Calculations with SevenNet-0 in SevenNet determine at which biaxial strain in the (100) plane the maximum zone-centre phonon frequency without LO shift of Si5Ge3 (Amm2) reaches 379.37 cm⁻¹ within 0.30 cm⁻¹. Computations were restricted to -2, -1, 0, +1 and +2 %.

Starting at 0 %, the result is 379.95 cm⁻¹. The value is too high. Since a single run gives no direction, a second run follows at -2 %, giving 395.30 cm⁻¹. The step was in the wrong direction. A run at +2 %, on the opposite side, gives 378.37 cm⁻¹. Between 0 % and +2 % the result must pass the target, so we run at +1 % in between, obtaining 378.67 cm⁻¹. The target of 379.37 cm⁻¹ falls between the results for 0 % and +1 %, two adjacent settings, and no available setting reaches it within tolerance. The closest run is 0 %, giving 379.95 cm⁻¹. Straight-line interpolation puts the target at roughly +0.5 %.